The target is an effective electron mass of 0.50 mₑ, within 0.01 mₑ. The candidates are 10 crystals that contain arsenic. They are calculated one after the other with r2SCAN in VASP. We start from earlier calculations of the band gap. The table gives it for every candidate.

```
candidate,band gap (eV)
AlIn2As3 (Imm2),0.8
AlIn4AsP4 (Cm),1.2
AlGa6As5P2 (R3m),1.2
Ga5SbAs2P2 (Imm2),0.8
ZnSiAsP (P-4),1.5
Al2Ga3InAs6 (Pm),1.0
MgGeAsP (I2_12_12_1),1.6
SiSbAsO7 (P6_3),3.0
GaIn5As3P3 (P3m1),0.4
B3SbAsP (Imm2),0.7
```

Earlier results for crystals that contain arsenic show that a larger band gap mostly goes with a larger effective electron mass. This guides the choice among these candidates.

For the first candidate, ZnSiAsP, the effective electron mass is 0.41 mₑ. This is too low. The next candidate should have a larger band gap. MgGeAsP, at 1.6 eV, gives 0.40 mₑ. Contrary to the rule of thumb, MgGeAsP moved the result away from the target. The band gap does not account for everything. More candidates follow. Since the result is too low, the next choice is SiSbAsO7, with a larger band gap of 3.0 eV. The calculation gives 0.50 mₑ. Its result meets the target of 0.50 mₑ. This crystal is the answer.